I looked for the thickness of a film with (110) faces that brings the mean nearest-neighbour distance of K3Sb (Fm-3m) to 3.3820 Å, within 0.0030 Å, using LDA in the unnamed plane-wave code and trying one setting after another. The settings open to us are 8.7, 11.6, 14.5 and 17.4 Å, and no other values can be run.

To begin with I tried 11.6 Å, which gave 3.4292 Å. Since the result was too high and one point alone gives no direction, I added a run at 17.4 Å, which came out at 3.4341 Å. The change went the wrong way, so I turned around and ran 8.7 Å. That gave 3.3830 Å. Since this lies within the tolerance, the search was complete after three runs.